Selecting from crystals of two elements by density

The question is which of 10 crystals of two elements reaches a density of 5.914 g/cm³, with a tolerance of 0.400 g/cm³. SevenNet-l3i5 calculations in SevenNet 0.13.0 test one candidate at a time.

The table gives the mean atomic mass, already known, for every candidate.

```
candidate    structure  mean atomic mass (u)
Si3Sn            Fm-3m                 50.74
V3W             P4/mmm                 84.17
RuW7             Im-3m                173.49
MgZn13           Fm-3c                 62.45
Ti3Ag       Cu3Au type                 62.87
MnO2            P4_2nm                 28.98
ZnS          NiAs type                 48.72
MnPt         CsCl type                125.01
CuI        zinc blende                 95.22
Pd3Pt       Cu3Au type                128.59
```

Within crystals of two elements, mean atomic mass and density mostly rise together in earlier results, with a higher mean atomic mass giving a higher density. This guides which candidate comes next. The first candidate is Si3Sn, and its density comes out as 4.617 g/cm³. The value falls short, so the next candidate has a higher mean atomic mass: Ti3Ag (62.87 u), giving 6.064 g/cm³. This crystal meets the target within the tolerance, which ends the search.